This search targets a transverse strain of -0.57 %, within 0.06 %, for ReTe2Cl12 (P-1). The variable is the strain along [001] under uniaxial stress, and rev-vdW-DF2 calculations in VASP supply each value. Only the settings -2.4, -1.2, +1.2 and +2.4 % enter the calculations, so the answer must come from among them.

The search starts at +1.2 %, where the result is -0.29 %.

The search now has a value that is too high. Because a crystal that is stretched in one direction usually shrinks across it, it turns to +2.4 %, and this run produces -0.56 %.

With this result inside the tolerance, the search concludes.